The question addressed here is which of 13 point defects in crystals that contain nickel has a substitution energy of 0.85 eV, within 0.10 eV. The substitution energy is calculated for one candidate at a time with LDA in VASP.

The table below lists the change in volume per atom of every candidate, taken from earlier calculations.

```
candidate   crystal structure                      defect  change in volume (%)
AlNi                CsCl type  Ge-doped, cell of 32 atoms                 0.141
Co3NiSi8                 Pmmm  Zn-doped, cell of 24 atoms                 2.648
NiPtSi2                Pmn2_1  Zn-doped, cell of 32 atoms                 1.584
CoNiSi4                P4/nmm  In-doped, cell of 48 atoms                 1.666
NiSnSb2                   R3m  Fe-doped, cell of 28 atoms                −1.797
TiNiCu                   I4mm  Fe-doped, cell of 27 atoms                −0.001
CoNi3Si8                 Pmmm  Fe-doped, cell of 24 atoms                −0.601
NiSi2                fluorite  Au-doped, cell of 24 atoms                 4.770
LaNiBN                 P4/nmm  Al-doped, cell of 32 atoms                 1.451
Al4Ni2AgRu             P4/mmm  Li-doped, cell of 32 atoms                −1.150
HfNiSn           half-Heusler  Sb-doped, cell of 24 atoms                −0.027
Y2Ni2SiTe                 R3m  Hf-doped, cell of 24 atoms                −1.342
FeCoNi2B4                  Pm  Mn-doped, cell of 32 atoms                 0.165
```

Prior results for point defects in crystals that contain nickel suggest that the substitution energy is mostly higher where the change in volume per atom is larger, and the search makes use of this relation.

For Sb-doped HfNiSn, the first candidate, the substitution energy is found to be −0.03 eV. Since the value falls short of the target, the search turns to a crystal with a larger change in volume per atom, namely Al-doped LaNiBN (1.451 %). The result is 0.89 eV. The value lies within the tolerance of the target, and the crystal sought has been identified after two runs.